The task was to find, by calculation with LDA in GPAW, the shear strain between [110] and [001] at which MnZn3Be3Co (P-4m2) has a mean nearest-neighbour distance of 2.3420 Å within 0.0020 Å. I should say that runs are possible at 0, +1.5, +3 and +4.5 % and at nothing in between.

The first run was at 0 %, with a result of 2.3809 Å.
The first run was at one end of the available settings, and its result came out too high. That leaves only the settings on one side, so the next run used +1.5 %, which gives 2.3688 Å.
The linear estimate from the two latest runs is about +4.8 %. At +4.5 %, the nearest setting available, the result was 2.3430 Å.
That meets the target within the tolerance, so there was no need to go further. In all, the search used three runs.

The table below lists every run from the steps above, in the order they were done.

| strain (%) | mean nearest-neighbour distance (Å) |
|---|---|
| 0 | 2.3809 |
| 1.5 | 2.3688 |
| 4.5 | 2.3430 |